## Finding the strain along [001] under uniaxial stress that gives BeCl2 (Ibam) the wanted minimum direct gap

For BeCl2 (Ibam), the minimum direct gap should come to 6.179 eV, within 0.008 eV, and the task is to find the strain along [001] under uniaxial stress that does this. Calculations are made with LDA in GPAW 26.7.0. The crystal structures had been relaxed with r2SCAN+D3(BJ) before these calculations. For reference, the settings that can be run are 0, +1.5, +3 and +4.5 %. Values in between cannot be computed directly.

Starting at 0 %, the calculation gives 6.353 eV.

The starting point was the extreme setting, and the value it produced was too high. Because no setting lies further out, the remaining candidates are all on one side. Running +3 % gives 6.267 eV.

Still short of the target in the same direction. The run at +4.5 % gives 6.185 eV.

That is close enough to the target of 6.179 eV, and the search stops after three runs.